Finding a target minimum direct gap among crystals that contain lithium

Using VASP with PBE, candidates from 12 crystals that contain lithium are calculated one by one until one has a minimum direct gap of 6.177 eV within 0.200 eV. Already known for every candidate is its mean atomic mass, given here.

```
candidate     structure  mean atomic mass (u)
Li2PtP2O7          Imma                    32
LiHf2AlO6          Pmm2                    49
LiBiSe2            R-3m                    93
Li2SO4           P2_1/c                    16
KLi2AuO2           I4mm                    47
NaLiTa2S6            R3                    58
NaLi2ZrCuSe4      P-42m                    56
SrLi4Te2Br2      P4/mmm                    59
CaLi2SiO4         I-42m                    18
Li2AgF3            C2/m                    30
LiZnSb           P6_3mc                    65
Li4TiS3O         Cmc2_1                    21
```

Guiding the choice is a trend from earlier results for crystals that contain lithium: those with a higher mean atomic mass mostly have a smaller minimum direct gap.

1. A first calculation, for LiBiSe2, returns 1.010 eV.
2. Since the result falls short of the target, Li2AgF3 follows, with a lower mean atomic mass of 30 u, and yields 2.198 eV.
3. That is too low, so a crystal with a lower mean atomic mass is next: Li2SO4, whose mean atomic mass is 16 u. It gives 6.112 eV.

This is the crystal that was looked for. It meets 6.177 eV, and the search needed three runs.